The target is an elastic constant C33 of 491 GPa with a tolerance of 20 GPa, among 11 crystals of space group P3m1 that contain carbon. Calculations use PET-MAD-S 1.6 in UPET 0.3.1, one candidate at a time.

Earlier calculations give the formation energy of each candidate:

```
candidate,formation energy (eV/atom)
HfTiAsC,-0.904
Si5Ge6C,0.242
TaSi5C6,-0.227
K2Sn2CS,0.031
HfNbCN,-1.254
Si2Sn3C3,0.724
Nb2WCN2,-0.887
SiSnC,0.482
GePbC2,1.060
Ta2VCN2,-1.048
NbSiGe2Sn2C2,0.499
```

Earlier calculations on crystals of space group P3m1 that contain carbon show formation energies and elastic constants C33 mostly moving in opposite directions: a higher formation energy tends to come with a lower elastic constant C33. The search relies on this.

1. The first calculation, for K2Sn2CS, gives an elastic constant C33 of 62 GPa.
2. The value is too low. Moving to a lower formation energy, we take HfNbCN, whose formation energy is −1.254 eV/atom, and obtain 594 GPa.
3. By a linear estimate, the target corresponds to a formation energy of about −1.005 eV/atom. The next candidate is Ta2VCN2, nearest at −1.048 eV/atom, which gives 747 GPa.
4. Ta2VCN2 goes against the rule of thumb, since its result lies further from the target. The formation energy alone does not decide the outcome. To bring the value down, the next choice has a higher formation energy: TaSi5C6, with −0.227 eV/atom, giving 488 GPa.

This is the crystal the search was looking for. It took four runs.